### Screening of crystals of space group C2/c for a target band gap

This section searches 12 crystals of space group C2/c for a band gap of 2.834 eV within 0.100 eV, calculating one candidate at a time with r2SCAN in GPAW 26.7.0. The crystal structures had previously been relaxed with PBE. The mean atomic mass of each candidate is already known and is listed in the following table.

| candidate | mean atomic mass (u) |
|---|---|
| Li2ZrO3 | 26 |
| MgTiO3 | 24 |
| Li4B2O5 | 12 |
| Cs4SnO4 | 79 |
| Ga2Ge2O7 | 36 |
| MgSiO3 | 20 |
| Na4B2O5 | 18 |
| KNiS2 | 40 |
| CoP2O6 | 24 |
| CdP2O6 | 30 |
| CsGaS2 | 67 |
| Al2Ge2O7 | 28 |

For crystals of space group C2/c, previous calculations indicate that the band gap is mostly smaller where the mean atomic mass is higher. The candidates are selected on this basis.

Starting with CsGaS2, one obtains 3.528 eV.

Since the value is too high, the search moves to a higher mean atomic mass and takes Cs4SnO4 (79 u), which yields 2.854 eV.

This is the crystal that was looked for, and the search stops here.